Search over biaxial strain in the (001) plane for a target density of states near the Fermi level of MnFe2Co (P2/m)

Calculations with PBE in the unnamed code are used to find the biaxial strain in the (001) plane at which the density of states near the Fermi level of MnFe2Co (P2/m) comes to 1.29 states/eV per atom, within 0.01 states/eV per atom. Runs are possible at -2, -1, 0, +1 and +2 % and at no other settings.

A first run was made at 0 %, giving 1.23 states/eV per atom.

This value is too low, and from a single run the direction of the correction cannot be told, so a second run was made at +1 %. It gave 1.18 states/eV per atom.

A linear estimate from the last two runs places the target near -1.2 %. The closest available setting is -1 %, where 1.26 states/eV per atom was obtained.

A straight line through the last two runs reaches the target at about -1.8 %. The nearest available setting, -2 %, was run next and gave 1.29 states/eV per atom.

This agrees with the target of 1.29 states/eV per atom within the tolerance. The search is therefore completed, after four runs.